**Finding a target band gap among crystals that contain hafnium**

Among 13 crystals that contain hafnium, we look for a band gap of 1.93 eV. A deviation of up to 0.08 eV is accepted. Candidates are calculated one by one with PBE+D3(BJ), using VASP. We already know the formation energy of every candidate from earlier calculations. Here they are.

```
candidate	formation energy (eV/atom)
HfTiGe2O8 (Pmm2)	-2.339
Hf4TeSe3S4 (Cm)	-1.442
Hf3TaSe8 (C2/m)	-1.181
ZrHfV2S8 (C2/m)	-1.248
ZrHf3Te4SeS3 (Cm)	-1.199
HfSn3Se3S5 (Cm)	-0.702
ZrHfCl8 (P-1)	-1.934
ZrHfVTe6 (P3m1)	-0.648
HfW2MoS8 (P-6m2)	-1.036
Hf2TaSe4S2 (Cm)	-1.245
HfSn3S8 (C2/m)	-0.789
ZrHf2Se3S3 (P3m1)	-1.508
ZrHf3Se4S4 (P3m1)	-1.512
```

Among crystals that contain hafnium, earlier results link formation energy and band gap: those with a higher formation energy mostly have a smaller band gap. This helps us pick.

First candidate: ZrHfCl8. Result: 3.61 eV. This is too high. So the next crystal should have a higher formation energy. We take Hf3TaSe8, with formation energy -1.181 eV/atom. It gives 0.00 eV. A straight line through the last two results puts the target at a formation energy of about -1.584 eV/atom. Of the remaining candidates, ZrHf3Se4S4 comes nearest (-1.512 eV/atom). It gives 0.48 eV. The search ends here without a match. The results so far and the search rule place the wanted formation energy between -1.934 eV/atom and -1.512 eV/atom. No untried candidate falls in that range. The closest result is that of ZrHf3Se4S4, at 0.48 eV.